For TaCd3 (Cu3Au type), we look for the biaxial strain in the (001) plane that gives a volume per atom of 18.83 Å³ within 0.02 Å³. Each run is a calculation with PBEsol in GPAW. Each run must use one of the following settings: -1, -0.5, 0, +0.5 and +1 %.

We begin at 0 % and obtain 18.73 Å³. The value obtained so far is too low. Since stretching a crystal usually gives it more volume, the next run uses +1 %, which gives 18.90 Å³.

According to a straight line through the last two points, the target lies at roughly +0.59 %. At +0.5 %, the nearest available setting, the value is 18.82 Å³. This result lies within the tolerance of the target, and the search ends here.